Among 9 crystals that contain nitrogen, one with a band gap of 4.80 eV, within 0.10 eV, was sought. The band gap was calculated for one candidate at a time with VASP 6.6.1 at the HSEsol level. Structural relaxation had been performed with PBE before the calculations reported here.

The mean atomic mass, already known for each candidate, is listed in the following table.

| candidate | structure | mean atomic mass (u) |
|---|---|---|
| ScGa3N4 | P-6m2 | 39 |
| Fe3RhN | Pm-3m | 57 |
| ScAl2N3 | Cm | 23 |
| PrN | rock salt | 77 |
| AlGa2N3 | P-3m1 | 35 |
| TiNb2N3 | P-3m1 | 46 |
| MgGeN2 | R3m | 31 |
| HgIr3N | Pm-3m | 158 |
| Hf3Si3N8 | Pm | 52 |

In earlier results for crystals that contain nitrogen, candidates with a higher mean atomic mass mostly showed a smaller band gap. The search is directed accordingly.

A first calculation for MgGeN2 gave 1.16 eV.

The value falls short of the target. Accordingly, ScAl2N3, whose mean atomic mass is lower at 23 u, was calculated next and yielded 4.75 eV.

This crystal meets the tolerance and is recorded as the result of the search, which required two runs.